We search 13 films with (10-10) faces for an electron affinity of 1.3 eV, within 0.1 eV. One candidate is calculated at a time, with HSE06@PBE in GPAW 26.7.0. Before these calculations, all structures had been relaxed with PBE.

For each candidate, the band gap is known from earlier calculations. The table shows these values.

```
candidate	crystal structure	film	band gap (eV)
Zn3TeS2(10-10)	–	10 Å, Te at the surface	1.609
AlIn5N6(10-10)	P31m	10.5 Å	1.340
KAlMo2O8(10-10)	P-3m1	4.9 Å	1.986
K2PtF6(10-10)	P-3m1	10.2 Å	4.673
Mg3Te2Se(10-10)	P6_3mc	3.9 Å	3.404
AlN(10-10)	wurtzite	16.3 Å	3.976
HgTe(10-10)	P3_221	13.7 Å	1.264
MgS(10-10)	P6_3mc	10.5 Å	1.362
ZrSiC2(10-10)	P6_3mc	8.8 Å	1.258
GaIn5P6(10-10)	P31m	12.5 Å	1.800
Cs2BrCl(10-10)	R-3m	7.4 Å	4.702
GeC(10-10)	wurtzite	8.4 Å, H-capped	3.599
MgZnSe2(10-10)	P6_3mc	10.8 Å	2.657
```

For films with (10-10) faces, earlier results link the two properties. Those with a larger band gap mostly have a smaller electron affinity. The next candidate is chosen on this basis. First we calculate MgS(10-10). The electron affinity is 3.7 eV. The result is above the target. Next is AlN(10-10), whose band gap is larger, at 3.976 eV. It gives 2.6 eV. This is too high. So a crystal with a larger band gap is next: Cs2BrCl(10-10), with 4.702 eV. It gives 1.2 eV. This crystal meets the target of 1.3 eV. The search ends here.